## Target band gap in crystals that contain hafnium

We search 12 crystals that contain hafnium for a band gap of 2.24 eV, within 0.10 eV. One candidate is calculated at a time, with PBEsol in CP2K. Structure relaxation was done with r2SCAN prior to the calculations listed here.

The mean atomic mass is already known for each candidate:

| candidate | mean atomic mass (u) |
|---|---|
| HfSnPb2O6 (P4/mmm) | 80.76 |
| Hf2TaSi2 (P4/mbm) | 118.82 |
| ZrHfC2 (Cm) | 73.43 |
| Ba3Zr2HfO9 (P4/mmm) | 61.13 |
| ZrHfTiO6 (P3m1) | 45.95 |
| HfTiO4 (R-3m) | 48.39 |
| Hf2AlPt (Pmmm) | 144.76 |
| ZrHfSn2O6 (P4/mmm) | 60.31 |
| Hf4CoIr3Sb4 (P-43m) | 153.05 |
| SrCaZrHfO6 (F-43m) | 49.34 |
| BaZrHfPbO6 (I-4) | 71.02 |
| ZrHfTi2O8 (Pm) | 41.12 |

Earlier results for crystals that contain hafnium show that those with a higher mean atomic mass mostly have a smaller band gap. This guides the choice.

We start with Hf2AlPt. It gives 0.00 eV. Too low. We pick a candidate with a lower mean atomic mass, HfSnPb2O6 (80.76 u). The result is 2.31 eV. The search is complete. This is the crystal it was looking for.